Here we search 17 crystals that contain aluminium for one with a formation energy of −0.28 eV/atom, with a tolerance of 0.04 eV/atom. Each step is an LDA calculation in GPAW for a single candidate.

Earlier calculations give the volume per atom for every candidate, as shown in the following table.

| candidate | volume per atom (Å³) |
|---|---|
| AlAs (wurtzite) | 22.4 |
| Al3GaTe2Se2 (P3m1) | 26.5 |
| Zn2Al2S5 (P-3m1) | 16.6 |
| LaAl4 (I4/mmm) | 20.3 |
| YAlIn2N4 (P2/m) | 11.7 |
| AlBBiAs (P3m1) | 19.7 |
| AlGa2InSbAs3 (Cm) | 24.8 |
| LiAlPbBi2 (Pmmm) | 29.9 |
| Al4CoPt (P4/mmm) | 15.6 |
| AlGa2As2P (Imm2) | 21.6 |
| Al2SeS (P3m1) | 22.3 |
| Al2BiP (R-3m) | 20.0 |
| AlInTe3 (P6_3/mmc) | 30.0 |
| Al2In4B2Sb3As5 (Amm2) | 23.9 |
| LiAl2Ir (Heusler) | 13.2 |
| AlGaIn2O6 (P-6m2) | 11.0 |
| ZrHfAl (Ima2) | 19.5 |

When we look at earlier results for crystals that contain aluminium, a larger volume per atom tends to go with a higher formation energy. That gives us a sensible way to choose.

To begin, we take AlBBiAs, which gives 0.29 eV/atom. To bring the value down toward the target, we try LiAl2Ir, with a smaller volume per atom of 13.2 Å³. The result is −0.73 eV/atom. A linear estimate from the last two results suggests a volume per atom of about 16.1 Å³. Among the crystals still left, Zn2Al2S5 is nearest, at 16.6 Å³. Its result is −0.93 eV/atom. The result for Zn2Al2S5 moved away from the target, against the rule of thumb. So the volume per atom is not all that counts, and we go on with the search. Since the value falls short, we look for a larger volume per atom. ZrHfAl has 19.5 Å³, and its result is −0.28 eV/atom. This is within the tolerance of the target, so this crystal is the one we were looking for.